Minimum direct gap of Li2TaNbO6 (R-3) as a function of strain along [0001] under uniaxial stress

Task: find the strain along [0001] under uniaxial stress that brings the minimum direct gap of Li2TaNbO6 (R-3) to 4.686 eV (tolerance 0.008 eV). Method: HSE06@PBE, program: GPAW 26.7.0. The crystal structures had been relaxed with PBE beforehand. Runs can be carried out at 0, +1.5, +3 and +4.5 % and at no other setting.

A first calculation at 0 % returns 4.844 eV. The first run used a setting at one end of the range, and its value was too high. Only settings on one side remain, so the next run uses +3 %. It gives 4.779 eV. The last step went the right way but not far enough, so the next run is at +4.5 %, further on. It gives 4.688 eV. The tolerance is met, so no further run is needed.

The runs described above are listed below in the order in which they were made.

```
strain (%)  minimum direct gap (eV)
0                             4.844
3                             4.779
4.5                           4.688
```